## Search over strain along [100] under uniaxial stress for a target transverse strain of TiTaWMo (Pmmn)

The aim is a transverse strain of 0.530 % for TiTaWMo (Pmmn), within 0.090 %, and the strain along [100] under uniaxial stress needed for it is determined by calculation (MACE-MPA-0, MACE 0.3.16). For this question, results can be obtained at -3, -1.5, +1.5 and +3 % only.

A first run was made at +3 %, giving -0.849 %.

The value obtained so far is too low. Since a crystal that is stretched in one direction usually shrinks across it, the next run is made with +1.5 %, which gives -0.434 %.

Drawing a straight line through the last two results gives about -2.0 % for the target. At -1.5 %, the nearest setting available, 0.467 % was found.

This agrees with the target of 0.530 % within the tolerance. The search is therefore completed, after three runs.